PBE+D3(BJ) calculations in VASP 6.6.1, one candidate at a time, seek a density of 8.001 g/cm³ (within 0.200 g/cm³) among 14 crystals that contain hydrogen.

The mean atomic mass of each candidate is already known:

\begin{tabular}{lr}
\hline
candidate & mean atomic mass (u) \\
\hline
CaCdH4O4 (P2/m) & 22.05 \\
NaH4C3N3O4 (P-1) & 11.27 \\
AgP2HO6 (R32) & 26.68 \\
CuH4C5SN3 (P2\_1) & 14.41 \\
AsTe3H (R-3) & 91.75 \\
LuAgH2F2 (R3m) & 53.81 \\
Au5HI4 (I4/mmm) & 149.35 \\
SrHCl (P4/nmm) & 41.36 \\
LiH2N (Pccn) & 5.74 \\
ZnAg2SiH8 (P3m1) & 26.44 \\
SrHI (P4/nmm) & 71.84 \\
In2HSe2I (Pmm2) & 85.92 \\
CoSnH3 (Cmcm) & 36.13 \\
LiH2N (P-42\_1m) & 5.74 \\
\hline
\end{tabular}

In earlier results for crystals that contain hydrogen, the density is mostly higher where the mean atomic mass is higher. Candidates are chosen accordingly.

Starting with SrHCl gives 3.584 g/cm³.

Too low. Next is Au5HI4, whose mean atomic mass is higher at 149.35 u, giving 8.130 g/cm³.

This crystal meets the target 8.001 g/cm³ within the tolerance and ends the search after two runs.